Which of 8 crystals of space group R3 has a shear modulus of 41 GPa, within 3 GPa, was determined by calculating the shear modulus of the candidates one by one with r2SCAN+rVV10 in the unnamed plane-wave code.

For each candidate, the volume per atom obtained in earlier calculations is summarized in the table below.

```
candidate,volume per atom (Å³)
MgZnSn2O6,11.246
YSc2AlO6,11.419
Hf3Te5Se,30.093
YScAl2O6,10.503
MgHf2ZnO6,11.396
Mo3Te5Se,25.312
PbSb2O6,14.422
MgZnGe2O6,9.708
```

The choice of the next candidate was based on earlier results for crystals of space group R3, according to which a larger volume per atom is mostly accompanied by a lower shear modulus.

A value of 21 GPa was obtained for the first candidate, Hf3Te5Se.

Since the value fell short of the target, Mo3Te5Se, with a smaller volume per atom of 25.312 Å³, was calculated next, yielding 23 GPa.

This result is too low, so a crystal with a smaller volume per atom was chosen next: PbSb2O6, whose volume per atom is 14.422 Å³. It gave 39 GPa.

Since this result lies within the tolerance, the search was concluded with this crystal.